The question is which pressure brings the density of AgW (CsCl type) to 14.806 g/cm³, within 0.030 g/cm³. Runs with rev-vdW-DF2 in CP2K are used to find it. Only the settings 0, 2, 4 and 8 GPa are accessible in the calculations.

The search begins at 0 GPa, which gives 14.651 g/cm³. The value obtained so far was too low. It is known that pressure raises the density. The next run therefore used 2 GPa, on the side this points to. It gave 14.792 g/cm³. With this result, the target of 14.806 g/cm³ is met within the tolerance. The search is complete.